Target: a density of 7.275 g/cm³ for La2TiGaO6 (P4/mmm), within 0.030 g/cm³. Setting varied: pressure. Method: PBEsol in the unnamed plane-wave code. For this question, the choice is limited to 0, 5, 10, 15 and 20 GPa, since those are the only settings at which runs are possible.

Starting at 0 GPa, we obtain 6.930 g/cm³. The current value is too low, and pressure raises the density. This points to 5 GPa as the next setting. The run gives 7.101 g/cm³. A straight line through the last two runs reaches the target at about 10.1 GPa. The nearest available setting is 10 GPa, which gives 7.258 g/cm³. That result is close enough to the target, and the search ends.

The table below lists all runs described above, in the order in which they were made.

| pressure (GPa) | density (g/cm³) |
|---|---|
| 0 | 6.930 |
| 5 | 7.101 |
| 10 | 7.258 |